# Which of the crystals that contain nitrogen has the band gap we want?

The task is to find, among 15 crystals that contain nitrogen, a crystal whose band gap is 2.55 eV within 0.07 eV. I run optB88-vdW in SIESTA 5.4.2 for one candidate after another. All calculations start from structures relaxed with another method, PBE+D3(BJ).

The mean atomic mass is known for all candidates. The table below shows it.

\begin{tabular}{lr}
\hline
candidate & mean atomic mass (u) \\
\hline
CuH4C5SN3 (P2\_1) & 14.4 \\
GaB3SbN3 (Pmm2) & 33.2 \\
MoN (zinc blende) & 55.0 \\
InB5N6 (P-6m2) & 21.1 \\
AlInSbN (Pm) & 69.4 \\
SiGeN2 (P3m1) & 32.2 \\
MoN (I4/mmm) & 55.0 \\
Al2B4AsN5 (P3m1) & 20.2 \\
AlGaBN3 (P6\_3mc) & 24.9 \\
GaB3PN3 (Pmm2) & 21.9 \\
MoN (P6\_3/mmc) & 55.0 \\
AlB5N6 (P-6m2) & 13.8 \\
B2PN (Pmm2) & 16.7 \\
GaB3AsN3 (Pmm2) & 27.4 \\
AlGa3B4P4N4 (P-6m2) & 28.7 \\
\hline
\end{tabular}

Earlier results for crystals that contain nitrogen show that those with a higher mean atomic mass mostly have a smaller band gap. I use this to choose the next candidate. My first calculation is for AlGa3B4P4N4, which gives 0.29 eV. I need a higher value, so I go to a crystal with a lower mean atomic mass. For AlB5N6, with 13.8 u, I get 2.59 eV. This is the crystal I was looking for, so the search ends after two runs.